Screening crystals of three elements for a given effective hole mass

Which of 11 crystals of three elements has an effective hole mass of 0.6 mₑ, within 0.1 mₑ? The effective hole mass is calculated for one candidate at a time, with PBE in VASP. Before the calculations, all structures were relaxed with PBEsol. Earlier calculations provide the band gap of all candidates. They are collected in the table below.

| candidate | structure | band gap (eV) |
|---|---|---|
| AlB4N5 | R3m | 2.7 |
| Zn6Te5Se | C2 | 1.2 |
| Si2CN4 | P2_1/m | 2.1 |
| HfSiC2 | P3m1 | 0.8 |
| Mg6SnO7 | R-3m | 0.5 |
| GaInS3 | R3c | 0.4 |
| SrSnS3 | Pnma | 0.8 |
| YTaO4 | P-4m2 | 2.4 |
| Li4HN | I4_1/a | 2.0 |
| HfGeO4 | P-42_1m | 2.5 |
| HfSiO4 | P2 | 4.7 |

Earlier results for crystals of three elements show that those with a larger band gap mostly have a larger effective hole mass. This trend guided the choice of candidates. The first calculation, for Li4HN, gives 2.5 mₑ. The result is above the target. So the next candidate has a smaller band gap: GaInS3, at 0.4 eV. It gives 0.6 mₑ. This is the crystal that was looked for. No further crystals were checked.